Among 11 crystals that contain scandium, a crystal is sought whose formation energy is -0.565 eV/atom, within 0.080 eV/atom. Each candidate is calculated in turn with r2SCAN, using GPAW 26.7.0. The table below lists the mean nearest-neighbour distance for each candidate, taken from earlier calculations.

\begin{tabular}{lrr}
\hline
candidate & structure & mean nearest-neighbour distance (Å) \\
\hline
ScTaPb2O6 & P4/mmm & 2.14 \\
ScAlP2 & P3m1 & 2.42 \\
Sc2GeSnO7 & Cm & 1.88 \\
ScRhTe & half-Heusler & 2.72 \\
Sc3C2Cl & P-3m1 & 2.35 \\
ScAlBiN3 & P3m1 & 2.23 \\
K2LiScCl6 & Fm-3m & 2.69 \\
ScAl2 & cubic Laves & 2.83 \\
ScTaPb2O6 & Amm2 & 2.04 \\
La2ScAlSe6 & Fm-3m & 2.67 \\
ScZn & CsCl type & 2.89 \\
\hline
\end{tabular}

Earlier results for crystals that contain scandium show that those with a larger mean nearest-neighbour distance mostly have a higher formation energy. This guides the choice of candidates.

First, Sc2GeSnO7 is calculated, giving -2.690 eV/atom.

Since the result is too low, ScRhTe is chosen next for its larger mean nearest-neighbour distance of 2.72 Å. The result is -1.219 eV/atom.

The result falls short of the target, so the search turns to a larger mean nearest-neighbour distance. With ScZn, whose mean nearest-neighbour distance is 2.89 Å, the value is -0.429 eV/atom.

Drawing a straight line through the two latest results gives a mean nearest-neighbour distance of about 2.86 Å. ScAl2, with 2.83 Å, is closest among those left and yields -0.549 eV/atom.

This matches the target of -0.565 eV/atom within the tolerance, so the search is complete.